The target is a minimum direct gap of 2.813 eV within 0.200 eV. Candidates are 16 crystals that contain tin, calculated successively with r2SCAN in the unnamed plane-wave code. Already known for all candidates is the mean atomic mass, shown below.

```
candidate           mean atomic mass (u)
SiSnN2O (Cc)                        38.2
Sc2TiSnO7 (Cm)                      33.5
NaSnP (P6_3mc)                      57.6
SrHf2SnO6 (Amm2)                    65.9
CaSnF6 (Fm-3m)                      34.1
SnAs2H5CI3 (Amm2)                   55.5
BaSrZrSnO6 (Pmmm)                   53.1
Sn3N4 (I-43d)                       58.9
SnS (Pnma)                          75.4
Si5Sn7 (C2)                         80.9
SnO2 (I4_1/amd)                     50.2
Si3Sn9O16 (C222)                    50.3
BeSn2Pb3Te6 (C2/m)                 136.1
Si5Sn3 (R3m)                        62.1
SnO2 (rutile)                       50.2
Mg2GeSnSe6 (R3)                     71.4
```

Among crystals that contain tin, a higher mean atomic mass has mostly gone with a smaller minimum direct gap in earlier results, and this guides the search.

For NaSnP, the first candidate, the minimum direct gap is 1.562 eV. The value is too low. SiSnN2O, with a lower mean atomic mass (38.2 u), gives 2.935 eV. The search stops here: this is the crystal sought.